Setting the band gap of Ba2LaAg5S6 (C2/m) through the biaxial strain in the (001) plane

At which biaxial strain in the (001) plane does the band gap of Ba2LaAg5S6 (C2/m) come to 1.087 eV, within 0.010 eV? I answered this with calculations using PBEsol in GPAW 26.7.0. Only -2.4, -1.2, 0, +1.2 and +2.4 % can be used as settings.

The first run, at 0 %, gives 1.191 eV.
The value is too high. Since one run alone does not indicate the direction, I tried +1.2 % next and obtained 1.254 eV.
Drawing a straight line through the two most recent results puts the target at roughly -2.0 %. The nearest setting I can use is -2.4 %. It gives 1.080 eV.
The value is within the tolerance, so the search was complete after three runs.